Question: at which shear strain between [11-20] and [1-100] does the minimum direct gap of YScInN3 (P3m1) reach 3.840 eV, within 0.010 eV? We answer it with calculations using PBE0 in VASP. The crystal structures were relaxed beforehand with PBE, a different method from the one used here. The available settings are 0, +1.5, +3 and +4.5 %. There are no runs at any other setting.

First run, at 0 %: 3.920 eV. Too high at an extreme setting means the search can only move one way. The next run uses +1.5 % and returns 3.889 eV. Draw a straight line through the last two points: it hits the target near +3.9 %. We take +4.5 %, the closest setting, and get 3.722 eV. A linear estimate from the last two runs gives about +2.4 %. The closest available setting is +3 %, and it gives 3.839 eV. That is close enough to 3.840 eV, within the tolerance, so the search ends after four runs.